Finding the share of S replaced by Se that gives TaS2 (single layer) the wanted lattice parameter a

We look for the share of S replaced by Se that gives TaS2 (single layer) a lattice parameter a of 3.4267 Å, within 0.0090 Å. Each run is a PBE calculation in GPAW. You can run the calculation at 0, 16.7, 50, 83.3 and 100 %, but at no other setting.

The first run is at 16.7 %. It gives 3.3601 Å. This falls short of the target. One point is not enough to choose a direction. At 50 % we get 3.3987 Å.

From the last two runs, a straight line points to about 74 %. We use 83.3 %, the nearest available setting. The result is 3.4444 Å. The closest result is 3.4444 Å, from 83.3 %. It is still outside the tolerance. The target 3.4267 Å lies between the results for the neighbours 50 % and 83.3 %. A straight line between these results crosses the target at about 70 %.